Using CP2K with PBE, the band gap is calculated for one candidate at a time, to find which of 10 crystals that contain phosphorus has a value of 0.395 eV, within 0.050 eV.

The following table gives the mean atomic mass of all candidates, which is known beforehand.

```
candidate           mean atomic mass (u)
Zn3Sn2PbP6 (P-4m2)                 68.88
GaInAsP (R3m)                      72.61
CoAsP (P2_1)                       54.94
Al2Ga2AsP3 (R3m)                   45.16
Al2Ga5InP8 (Cm)                    47.82
TaW3Mo2B2P2 (Pm)                  100.79
CrWP4 (Cm)                         59.96
MoP2 (C2/m)                        52.63
AlGa2P2N (Cm)                      40.40
NbP (NiAs type)                    61.94
```

For crystals that contain phosphorus, previous calculations suggest that a higher mean atomic mass usually goes together with a smaller value of the band gap. The search made use of this trend.

The search starts with NbP, which gives 0.000 eV.

The result lies below the target, so Al2Ga5InP8 is tried next, as its mean atomic mass is lower (47.82 u). It gives 1.141 eV.

The last two results give a straight line. The target lies at a mean atomic mass of about 57.05 u. Of the candidates left, CoAsP is closest (54.94 u). It gives 0.388 eV.

The result is within the tolerance, which means this crystal is the answer, found after three runs.